Finding the share of In replaced by Ga that gives InN (zinc blende) its wanted Young's modulus

The task: find the share of In replaced by Ga that gives InN (zinc blende) a Young's modulus of 267 GPa, within 10 GPa. We use r2SCAN in the unnamed plane-wave code. The available runs use 0, 25, 50, 75 and 100 %, and nothing lies in between.

The search begins at 100 %, which gives 284 GPa.

The search starts at the end of the available range, but the value there is too high. As a result, every remaining candidate lies on one side, and 75 % comes next. It yields 236 GPa.

The target of 267 GPa lies between the results for 75 % and 100 %, two neighbouring settings, but neither result falls within the tolerance. The closest is 100 %, with 284 GPa. A straight line between the two results reaches the target at about 91 %.